### Reaching a set volume per atom in Cd2SeS (P4/mmm) by changing the strain along [001] under uniaxial stress

The question is at which strain along [001] under uniaxial stress the volume per atom of Cd2SeS (P4/mmm) reaches 21.30 Å³, within 0.02 Å³. We answer it with r2SCAN+D4 calculations in the unnamed code. The available runs are at -1.6, -0.8, 0, +0.8 and +1.6 % only.

At 0 % the result is 21.38 Å³. We are too high at the moment. We know that stretching a crystal usually gives it more volume. That points to −0.8 %, which gives 21.30 Å³. That is inside the tolerance. No further runs are needed.